To find the pressure that brings the maximum zone-centre phonon frequency without LO shift of ZnPt2Sn (F-43m) to 168 cm⁻¹, within a tolerance of 2 cm⁻¹, a sequence of rev-vdW-DF2 calculations was run with CP2K. It should be kept in mind that the available settings are limited to 0, 4, 8, 12 and 16 GPa.

The search begins at 0 GPa, where the result is 148 cm⁻¹.

A value that is too low at the very end of the range leaves only the settings on one side to be tried, and the search accordingly moved to 8 GPa, where the result was 163 cm⁻¹.

A straight line through the last two runs reaches the target at about 10.7 GPa, and the nearest available setting, 12 GPa, gives 172 cm⁻¹.

The target of 168 cm⁻¹ falls between the results for 8 GPa and 12 GPa, two neighbouring settings, and since neither is within the tolerance, the search concluded without a match. The closest result is that of 12 GPa, at 172 cm⁻¹, while a straight line between the two points meets the target at about 10.2 GPa.